# Choosing the biaxial strain in the (110) plane that gives CoNiPd2 (P4/mmm) a wanted Fermi velocity

At which biaxial strain in the (110) plane does the Fermi velocity of CoNiPd2 (P4/mmm) come to 2.16 ×10⁵ m/s, within 0.01 ×10⁵ m/s? This is answered with calculations in FLEUR, using LDA. Before these calculations, the structures were relaxed with another method. That method was PBE. Runs can be carried out at -1.5, 0, +1.5 and +3 % and at no other settings.

At 0 %, the first run gives 2.21 ×10⁵ m/s. This is too high. With one run, the right direction is unknown. The second run uses +1.5 %. Its result is 2.16 ×10⁵ m/s. This value is close enough to 2.16 ×10⁵ m/s. The search ends after two runs.